Which of these 11 crystals of space group P3m1 has a minimum optical phonon frequency of 71 cm⁻¹, within 1 cm⁻¹? I calculate the minimum optical phonon frequency one candidate at a time, with r2SCAN+D3(BJ) in GPAW. Each candidate's bulk modulus, taken from earlier calculations, is shown below.

```json
[
  {"candidate": "In4Se3S", "bulk modulus (GPa)": 28.87},
  {"candidate": "Mg3HgSe2S2", "bulk modulus (GPa)": 55.70},
  {"candidate": "AlGaInSb3", "bulk modulus (GPa)": 52.30},
  {"candidate": "Al3BAs2P2", "bulk modulus (GPa)": 93.41},
  {"candidate": "LaAlTe3", "bulk modulus (GPa)": 26.28},
  {"candidate": "Al4Se3S", "bulk modulus (GPa)": 31.57},
  {"candidate": "LaInTe3", "bulk modulus (GPa)": 27.16},
  {"candidate": "Zn4TeS3", "bulk modulus (GPa)": 71.37},
  {"candidate": "Zn3HgSe2S2", "bulk modulus (GPa)": 68.13},
  {"candidate": "GaIn3Te4", "bulk modulus (GPa)": 22.52},
  {"candidate": "ZnHg2Te2S", "bulk modulus (GPa)": 47.44}
]
```

For crystals of space group P3m1, I know from earlier results that the minimum optical phonon frequency is mostly higher when the bulk modulus is higher. I pick candidates accordingly. I begin with Zn3HgSe2S2 and get a minimum optical phonon frequency of 27 cm⁻¹. Below target. The next choice is Al3BAs2P2, with a higher bulk modulus of 93.41 GPa, giving 71 cm⁻¹. So this is the one, and I stop here.